Among crystals that contain copper, a crystal with the right density

Which of 12 crystals that contain copper has a density of 7.0 g/cm³, within 0.4 g/cm³? To find out, the density is calculated with PBEsol in VASP, one candidate at a time.

The table below lists the mean atomic mass of each candidate, which is already known.

| candidate | structure | mean atomic mass (u) |
|---|---|---|
| BaCu2AsP | P4mm | 74.1 |
| CuCSN | P6_3mc | 30.4 |
| CuHg3 | I4/mmm | 166.3 |
| ZnCu2SiSe2S2 | C2 | 55.3 |
| CrCuSO | Pm | 40.9 |
| Cu2Pt | P2_1/m | 107.4 |
| InCu2Sn | P4/mmm | 90.2 |
| CuPt | WC type | 129.3 |
| InCuAg2 | Pmn2_1 | 98.5 |
| Al2CuPt | P-6m2 | 78.1 |
| Cu2SiS3 | Cc | 41.9 |
| CoCuSi2 | Pmn2_1 | 44.7 |

Earlier results for crystals that contain copper offer a useful guide: among them, a higher mean atomic mass mostly goes with a higher density. That pattern shapes the choice of which candidate to try.

The calculation begins with ZnCu2SiSe2S2 and returns 4.8 g/cm³.

That is too low, so the next candidate should have a higher mean atomic mass: Al2CuPt, with 78.1 u. It gives 9.1 g/cm³.

On a linear estimate from the last two results, the target lies at a mean atomic mass near 67.0 u. BaCu2AsP, with 74.1 u, is the closest of the remaining crystals and gives 5.3 g/cm³.

After three runs, the search ends without a match. Judging by the results gathered so far and the rule that steered the search, the crystal we are looking for should have its mean atomic mass somewhere between 74.1 u and 78.1 u, yet none of the candidates still untried falls in that window. The nearest result came from BaCu2AsP, at 5.3 g/cm³.